The task is to find the biaxial strain in the (0001) plane that brings the maximum zone-centre phonon frequency without LO shift of WMoO4 (P-6m2) to 732.4 cm⁻¹, within 3.0 cm⁻¹, with PET-OMat-S+D3(BJ) calculations in UPET 0.3.1. Runs could be performed at -3, -2, -1 and 0 % and at no other settings.

A first calculation at 0 % gives 716.1 cm⁻¹. The value from the first run, made at an extreme setting, lies below the target. With the search thus confined to one side, -1 % follows and gives 732.9 cm⁻¹.

This is close enough to the target, and two runs suffice. Interpolation between the runs puts exactly 732.4 cm⁻¹ at about -0.97 %.